The aim was to find which of 13 crystals that contain niobium had a density of 7.591 g/cm³, within 0.300 g/cm³. The density was calculated with MACE-MPA-0 in MACE for one candidate at a time.

The following table gives the mean atomic mass of each candidate, which was known before the search began.

| candidate | structure | mean atomic mass (u) |
|---|---|---|
| Nb3Co5Ni3 | Cm | 68.1 |
| NbCo2Mo | Cmmm | 76.7 |
| ZrHfTiNbO8 | Pmmm | 44.9 |
| HfNbAlC | P-6m2 | 77.6 |
| NbPt2Mo | Pm | 144.8 |
| ZrNb5C6 | C2/m | 52.3 |
| Ta3NbAs6P2 | Cm | 95.6 |
| ZrNbGe2S8 | Immm | 48.8 |
| TaNbCN | P3m1 | 75.0 |
| TaNb2C3 | I4/mmm | 67.1 |
| Ta5Nb3N8 | Amm2 | 81.0 |
| NbAl6W | Cmmm | 54.8 |
| Nb2SeS | P-6m2 | 74.2 |

Earlier work on crystals that contain niobium had shown a general tendency for a higher mean atomic mass to accompany a higher density, and the search followed this tendency.

1. Starting with ZrNbGe2S8, the calculation gave 3.844 g/cm³.
2. Being too low, the result led to the choice of HfNbAlC, a crystal with a higher mean atomic mass of 77.6 u, which yielded 8.173 g/cm³.
3. A straight line through the last two results put the target at a mean atomic mass of about 73.7 u. Of the candidates left, Nb2SeS came nearest, at 74.2 u, and it gave 7.415 g/cm³.

With this result the search was complete, as the crystal met the target.